We search 11 crystals of space group P3m1 for a Debye temperature of 229.4 K. The tolerance is 10.0 K. Candidates are calculated one at a time with PBEsol in the unnamed code.

The table gives the known mean atomic mass of each candidate:

\begin{tabular}{lr}
\hline
candidate & mean atomic mass (u) \\
\hline
WGeC2 & 70.1 \\
TiTaSi2C4 & 41.6 \\
Zn3Te2Se & 88.4 \\
ZrHfRuN3 & 68.8 \\
TaGaN2 & 69.7 \\
HfMoN & 96.1 \\
TaMo2SiC4 & 56.1 \\
YScAlN3 & 33.8 \\
CdSn2Se2S & 90.0 \\
HfWMoC3 & 82.4 \\
AlWN2 & 59.7 \\
\hline
\end{tabular}

The trend holds within crystals of space group P3m1. Earlier results link a higher mean atomic mass to a lower Debye temperature in most cases. So the mean atomic mass guides the choice. Starting with AlWN2, we obtain 507.3 K. Above the target, so we move to a higher mean atomic mass. CdSn2Se2S (90.0 u) yields 231.2 K. This is the crystal we were looking for. Its result matches the target, 229.4 K.